**Biaxial strain in the (0001) plane as a handle on the band gap of Al2GaP3 (P3m1)**

I looked for the biaxial strain in the (0001) plane that brings the band gap of Al2GaP3 (P3m1) to 2.14 eV, within 0.01 eV, using G0W0@PBE in ABINIT. The crystal structures were relaxed beforehand with a different method, LDA. Only -2.4, -1.6, -0.8 and 0 % are available as settings for the runs, so intermediate values can't be checked directly.

At 0 %, the first calculation comes out at 2.20 eV. Since the first run used an extreme setting and its value was too high, the search can only move one way from there. The next run, with -1.6 %, gave 2.06 eV.

A straight-line fit to the last two runs points to about -0.69 %. The nearest setting is -0.8 %, with a result of 2.14 eV. That meets the target: -0.8 % gives 2.14 eV, against 2.14 eV, after three runs.

Here is the complete set of runs in the order they were made:

```
strain (%)	band gap (eV)
0	2.20
-1.6	2.06
-0.8	2.14
```